## Films with (101) faces screened by work function

Target: a work function of 4.03 eV ± 0.04 eV. Candidates: 12 films with (101) faces. Method: PBEsol, Quantum ESPRESSO 7.5, one candidate per run. The table below lists the mean nearest-neighbour distance of each candidate, taken from earlier calculations.

| candidate | crystal structure | film | mean nearest-neighbour distance (Å) |
|---|---|---|---|
| Cu3SO2(101) | – | 8 Å, S at the surface | 1.94 |
| Al2Cu(101) | I4/mcm | 11.3 Å | 2.49 |
| Ni2B(101) | I4/mcm | 6.4 Å | 2.02 |
| Al4CuRu(101) | P4/mmm | 6.7 Å | 2.44 |
| PdPb2(101) | I4/mcm | 8.9 Å | 2.83 |
| CoNiSi4(101) | P4/mmm | 12.3 Å | 2.28 |
| Co2B(101) | I4/mcm | 7.9 Å | 2.05 |
| SrCo2P2(101) | I4/mmm | 10.6 Å | 2.33 |
| NiO(101) | P4_2/mmc | 4.9 Å | 1.80 |
| LaRu2P2(101) | I4/mmm | 3.8 Å | 2.41 |
| LaMn2Si2(101) | I4/mmm | 7.4 Å | 2.44 |
| ZrHfN2(101) | I4_1/amd | 8.1 Å | 2.13 |

For films with (101) faces, previous results show that the work function is mostly smaller where the mean nearest-neighbour distance is larger. The next candidate is chosen with this in mind.

The calculation of Co2B(101), as first candidate, yields 4.83 eV. Above target. Next: LaRu2P2(101), larger mean nearest-neighbour distance (2.41 Å). Result: 4.46 eV. A straight line through the last two results puts the target at a mean nearest-neighbour distance of about 2.83 Å. Of the remaining candidates, PdPb2(101) (2.83 Å) comes nearest, and it gives 4.03 eV. This crystal meets the target of 4.03 eV, which concludes the search after three runs.